Consider LiF (rock salt). Calculations with PBE in VASP 6.6.1 are used to find the share of F replaced by Cl at which its lattice parameter a equals 4.055 Å, to within 0.050 Å. Runs are available only at 0, 25, 50, 75 and 100 %, and no intermediate settings may be used.

We begin at 25 % and obtain 4.439 Å. This is too high, and a single run does not tell us which way to go, so we make a second run at 50 %. It gives 4.727 Å. The last step went the wrong way, so we try 0 %, on the other side. This gives 4.059 Å. Since this is close enough to the target of 4.055 Å, no further runs are needed.